**Selecting crystals that contain chlorine by their effective electron mass: a worked example**

The question is which of 8 crystals that contain chlorine reaches an effective electron mass of 5.04 mₑ, to within 0.20 mₑ. Each candidate is calculated separately with HSE06+D3, using VASP 6.6.1. Each candidate's band gap is known from earlier calculations. The values are:

```
candidate  structure  band gap (eV)
SnH9C3Cl      P2_1/m           6.05
HgCl          I4/mmm           3.69
SiH9C3Cl      P2_1/m           7.24
C4S3Cl4          P-1           3.22
HC4NCl           P-1           2.37
H5SeC9ClO        P-1           1.91
MgCl2           R-3m           7.05
AsCl5           C2/m           2.30
```

Among crystals that contain chlorine, a larger band gap mostly goes with a smaller effective electron mass, as earlier results show. We use this to choose among the candidates.

The first calculation is for C4S3Cl4 and gives 1.66 mₑ.

This is too low, so the next candidate should have a smaller band gap. We take AsCl5, whose band gap is 2.30 eV. It gives 0.59 mₑ.

Here the rule of thumb fails. The result for AsCl5 moved away from the target, so the band gap is not the whole story. We keep searching. To raise the result, we choose a smaller band gap. The candidate H5SeC9ClO (1.91 eV) gives 4.97 mₑ.

No further crystals need to be checked, because this result is within the tolerance. This crystal is the one that was looked for.